Among 11 crystals of space group P4/mmm, a crystal with a density of states near the Fermi level of 0.23 states/eV per atom, within 0.02 states/eV per atom, is sought. The candidates are calculated individually with MS2 in VASP. The structures used here are those obtained from an earlier relaxation with PBEsol.

The mean atomic mass of each candidate is already known and is listed below.

```
candidate	mean atomic mass (u)
La2VCuO6	48.83
MnFeNi6	57.87
BaAl2PbO6	49.45
NaInO	51.27
La2TiGaO6	49.14
ReMoO6	47.27
MnFePt6	160.16
MnFePd6	93.66
Ti2GaAgO6	36.93
InHgO	110.47
Al2PtRh	87.99
```

Previous calculations on crystals of space group P4/mmm show that a higher density of states near the Fermi level is mostly found together with a higher mean atomic mass. The next candidate is chosen with this in mind. The first candidate is La2VCuO6, with a density of states near the Fermi level of 0.29 states/eV per atom. Since the value exceeds the target, the next candidate has a lower mean atomic mass. This is Ti2GaAgO6 (36.93 u), which yields 0.23 states/eV per atom. Since the value is sufficiently close to the target of 0.23 states/eV per atom, this is the crystal that was being looked for. The search required two runs.